This search concerns 11 crystals of space group Pmmm, of which one with a bulk modulus within 8.0 GPa of 114.9 GPa is to be found. Each candidate is evaluated separately in UPET 0.3.1 with PET-OMat-S. For each candidate, the mean nearest-neighbour distance has been obtained in earlier calculations. These values are listed here.

| candidate | mean nearest-neighbour distance (Å) |
|---|---|
| NiPtMo2 | 2.5884 |
| Mg3CdTe2Se2 | 2.8792 |
| ZrNbSi2 | 2.6729 |
| TaNbAl12W2 | 2.7110 |
| Ti2TaNbAl12 | 2.7194 |
| Ti2TaIrO8 | 1.9830 |
| HfTiNb2O8 | 2.0419 |
| Co2NiPt | 2.4647 |
| Na2In3SnPb2 | 3.3500 |
| WSi2GeO8 | 1.8490 |
| CoPdPtW | 2.6923 |

Earlier results for crystals of space group Pmmm show that those with a larger mean nearest-neighbour distance mostly have a lower bulk modulus. This is used to guide the choice of candidates.

The search begins with HfTiNb2O8, giving 211.2 GPa.

As the last result is too high, NiPtMo2, with a larger mean nearest-neighbour distance (2.5884 Å), was calculated next and gave 238.2 GPa.

Contrary to expectation, NiPtMo2 gave a result further from the target, so the mean nearest-neighbour distance cannot serve as the sole guide. Further candidates are considered. To bring the value down, the search moved to a larger mean nearest-neighbour distance: Mg3CdTe2Se2, with 2.8792 Å, gave 50.4 GPa.

A straight line through the last two results put the target at a mean nearest-neighbour distance of about 2.7793 Å. Of the remaining candidates, Ti2TaNbAl12 came nearest (2.7194 Å) and gave 113.0 GPa.

This is within the tolerance of the target, so this crystal is the one sought, and the search was ended after four runs.